Goal: which of 13 crystals that contain aluminium has a density of 7.97 g/cm³, within 0.30 g/cm³? Density calculated one candidate at a time, with PBE in VASP 6.6.1.

Mean atomic mass for all candidates, known beforehand:

```
candidate           mean atomic mass (u)
Al5As (Cmmm)                          35
Al2BN3 (I-4m2)                        18
Al4Cu (P6/mmm)                        34
AlCu6 (R-3)                           58
Ca2Al2O (P-3m1)                       30
Sc2Al3As3 (P4/mmm)                    49
Cr2AlC (P4/mmm)                       36
Ta3AlN4 (P4/mmm)                      78
Li2AlO2 (R-3m)                        15
AlRu5 (P-6m2)                         89
Al4O (P4/mmm)                         25
Al2Au (P6/mmm)                        84
AlGa3Sb4 (P-43m)                      90
```

We pick using a trend seen before in crystals that contain aluminium. Those with a higher mean atomic mass mostly have a higher density. The trend is not assumed beyond crystals that contain aluminium.

First candidate: Ca2Al2O. Density: 2.51 g/cm³. Under target, so higher mean atomic mass next. Candidate Ta3AlN4, mean atomic mass 78 u. Result: 12.50 g/cm³. From the last two results, a straight line points to a mean atomic mass of about 56 u. Ran AlCu6 (58 u): 7.85 g/cm³. So this crystal meets the target of 7.97 g/cm³. Search finished after three runs.